I searched for the pressure that gave BaTiS3 (P6_3/mmc) a lattice parameter a of 6.6712 Å within 0.0100 Å, calculating each setting with PBE in Quantum ESPRESSO 7.5. The set of settings open to calculation was 0, 1.5, 3, 4.5 and 6 GPa, and nothing else.

At 0 GPa, the first result was 6.7864 Å. With the result too high, I used the fact that pressure usually shortens the lattice parameters to pick the side of the next step. 3 GPa gave 6.6405 Å.

Between 0 GPa and 3 GPa the result crossed the target, so I picked 1.5 GPa in that range. The result was 6.7073 Å. Neither 1.5 GPa nor 3 GPa gave a result within the tolerance, although these two neighbouring settings straddled 6.6712 Å. Interpolating linearly between them gave about 2.3 GPa. Of the two, 3 GPa came closest with 6.6405 Å.